Using PBEsol in VASP 6.6.1, we searched for the biaxial strain in the (010) plane that brings the mean nearest-neighbour distance of Ca2SiO4 (Pnma) to 1.846 Å, with a tolerance of 0.001 Å. Our runs are restricted to -1.2, 0, +1.2 and +2.4 %, which means any answer must come from among these points.

A first run at 0 % yielded 1.833 Å. The value obtained so far was too low, and since stretching a crystal usually moves its atoms apart, the search moved to +2.4 %, which gave 1.846 Å. Since this is within the tolerance, the search was complete.